### Selecting one of the crystals that contain selenium by its Fermi velocity

The question is which of 14 crystals that contain selenium has a Fermi velocity of 2.1 ×10⁵ m/s, within 0.2 ×10⁵ m/s. The Fermi velocity was calculated for one candidate at a time, with PBEsol in GPAW. For guidance, the table gives the known mean atomic mass of every candidate.

| candidate | structure | mean atomic mass (u) |
|---|---|---|
| CuPbSe2 | P4/mmm | 107 |
| LiVSe2 | R-3m | 54 |
| VSe | rock salt | 65 |
| BeCdTeSe | Amm2 | 82 |
| TlAgSe2 | P3m1 | 118 |
| LiFeSe2 | R-3m | 55 |
| GaAuSe2 | P-3m1 | 106 |
| CdCuSeS | Pmm2 | 72 |
| Zr2SeC | R-3m | 68 |
| TeSe | zinc blende | 103 |
| MgHgTeSe | P4/mmm | 108 |
| AlAuSe2 | P3m1 | 95 |
| CoCuTeSe | R3m | 82 |
| InPbSe2 | P4/mmm | 120 |

Earlier results for crystals that contain selenium show that those with a higher mean atomic mass mostly also have a higher Fermi velocity, and this is used to guide the choice of candidates.

1. Starting with CdCuSeS, the result is 3.3 ×10⁵ m/s.
2. Since the result is above the target, I chose a crystal with a lower mean atomic mass, namely LiFeSe2 (55 u), which gave 1.2 ×10⁵ m/s.
3. A linear estimate from the last two points places the target near a mean atomic mass of 62 u. The closest remaining candidate is VSe, at 65 u, which yielded 2.0 ×10⁵ m/s.

VSe meets the target with 2.0 ×10⁵ m/s, after three runs.